Matching a required band gap within a set of crystals of space group I4mm

The search is for a crystal among 13 crystals of space group I4mm whose band gap is 2.77 eV within 0.10 eV. Calculations with PBE0@PBE in GPAW 26.7.0 are done for one candidate at a time. The structures used were not relaxed with the present method but had been relaxed earlier with PBE. The following table lists the mean atomic mass of the candidates, which is known beforehand.

| candidate | mean atomic mass (u) |
|---|---|
| SrLaInO4 | 57.9 |
| In4Tl4IBr4Cl3 | 114.4 |
| BaLaGaO4 | 58.6 |
| CaLaAlO4 | 38.6 |
| Ba3CaCl4F4 | 55.8 |
| TaSbO5 | 54.7 |
| BaLaInO4 | 65.0 |
| Cs2InBiBrCl5 | 84.7 |
| RbKHgO2 | 71.4 |
| Cs2CdCl3F | 71.9 |
| CaYGaO4 | 37.5 |
| Rb6PbO5 | 66.7 |
| In4Tl4I3Br4Cl | 125.8 |

Since earlier results for crystals of space group I4mm show that a smaller band gap is mostly found together with a higher mean atomic mass, the candidates were chosen accordingly.

The first candidate is Rb6PbO5, for which a band gap of 3.17 eV is obtained.

This is too high, so a crystal with a higher mean atomic mass is taken next: Cs2CdCl3F, with a mean atomic mass of 71.9 u. It gives 5.32 eV.

The result for Cs2CdCl3F moved away from the target, against the rule of thumb, so mean atomic mass is evidently not all that matters. The search is continued. To bring the result down, In4Tl4IBr4Cl3 was tried, having a higher mean atomic mass of 114.4 u. It gives 2.94 eV.

A linear estimate from the last two results places the target near a mean atomic mass of 117.4 u. The closest remaining candidate is In4Tl4I3Br4Cl, at 125.8 u, which gives 2.81 eV.

This crystal meets the tolerance and is the one that was looked for.